Calculations with VASP at the PBE level are used to find the strain along [100] under uniaxial stress at which ZrSi2O6 (C222) has a volume per atom of 17.55 Å³ ± 0.01 Å³. Calculations are available only at -2, -1, 0, +1 and +2 %.

Starting value: 17.45 Å³ at 0 %. Value so far: too low. Physically, stretching a crystal usually gives it more volume. The search therefore moves to +1 %, with the result 17.50 Å³. A straight line through the last two runs reaches the target at about +2.0 %. The nearest available setting is +2 %, which gives 17.55 Å³. This value meets the target within the tolerance, and the search is finished after three runs.